**Searching crystals that contain hafnium for a target formation energy**

This search asks which of 12 crystals that contain hafnium has a formation energy of -0.9469 eV/atom to within 0.0900 eV/atom. Candidates are calculated one by one with r2SCAN, using the unnamed code.

From earlier calculations, the candidates have the following mean nearest-neighbour distances.

| candidate | structure | mean nearest-neighbour distance (Å) |
|---|---|---|
| HfTiNb3Ru5 | Pm | 2.65 |
| HfCo4Ge6 | I-42m | 2.34 |
| HfZnAu2S4 | I-42m | 2.39 |
| HfSiN2O | P2_1 | 1.74 |
| HfSi3Ge2Sn2O16 | Pmm2 | 1.83 |
| Hf2TiN | Cmmm | 2.18 |
| ThHf3Pd12 | P-3m1 | 2.80 |
| Hf3Ti4N7 | C2/m | 2.15 |
| HfTiO4 | Cm | 1.91 |
| Hf2WMoO10 | Cm | 1.88 |
| HfRh3 | Cu3Au type | 2.77 |
| HfSiGe2O8 | Pm | 1.86 |

In earlier results for crystals that contain hafnium, a larger mean nearest-neighbour distance usually came with a higher formation energy. The search makes use of this.

1. For HfSiGe2O8, the first candidate, the formation energy is -2.4714 eV/atom.
2. This is too low, so we go to a crystal with a larger mean nearest-neighbour distance: HfZnAu2S4, whose mean nearest-neighbour distance is 2.39 Å. It gives -0.7098 eV/atom.
3. A straight line through the last two results puts the target at a mean nearest-neighbour distance of about 2.32 Å. Of the crystals left, HfCo4Ge6 comes nearest, at 2.34 Å, and gives -0.1694 eV/atom.
4. With HfCo4Ge6, we moved away from the target, which the rule of thumb did not predict. The mean nearest-neighbour distance alone does not decide the outcome. The search continues. Since the value is too high, we move to Hf3Ti4N7, which has a smaller mean nearest-neighbour distance (2.15 Å). The result is -1.9006 eV/atom.
5. A linear estimate from the last two results places the target near a mean nearest-neighbour distance of 2.25 Å. The closest remaining candidate is Hf2TiN, with 2.18 Å. It gives -0.9031 eV/atom.

This crystal is the one we were looking for.